Problem: at which share of Te replaced by S does the density of CdCu2SnTe4 (I-42m) reach 5.81 g/cm³, within 0.07 g/cm³? I answer this with PBEsol calculations in VASP. Runs are only possible at 0, 12.5, 50, 75 and 100 %.

I start at 75 %, which gives 5.32 g/cm³. The value is below the target. To learn which direction raises it, I run a second point at 50 % and get 5.65 g/cm³. The direction was right, the step too small, so I try 0 % further on, which gives 6.11 g/cm³. With the target between the values at 0 % and 50 %, I go to 12.5 % and find 6.02 g/cm³. Since 12.5 % and 50 % are adjacent settings whose results straddle the target of 5.81 g/cm³, and both fall outside the tolerance, no setting succeeds. I report 50 % as the closest, with 5.65 g/cm³, and an interpolated estimate of about 34 %.